The aim is to locate the strain along [001] under uniaxial stress for which HfC (rock salt) has a c-axis product of resistivity and mean free path of 26.013 ×10⁻¹⁶ Ω m², accurate to 0.070 ×10⁻¹⁶ Ω m², and VASP 6.6.1 calculations at the PBEsol level serve this purpose. Because runs can be performed only at -3, -1.5, +1.5 and +3 %, the discussion that follows is confined to these settings.

The first run, at +3 %, gives 25.800 ×10⁻¹⁶ Ω m².

A value that is too low at the very end of the range leaves only the settings on one side to be tried, and the search accordingly moved to +1.5 %, where the result was 26.150 ×10⁻¹⁶ Ω m². The search thus closed without success. Between the adjacent settings +1.5 % and +3 % the result passes through the target of 26.013 ×10⁻¹⁶ Ω m², yet neither of them lies within the tolerance. The nearer is +1.5 %, which gives 26.150 ×10⁻¹⁶ Ω m², and linear interpolation between the two results points to a setting of about +2.1 %.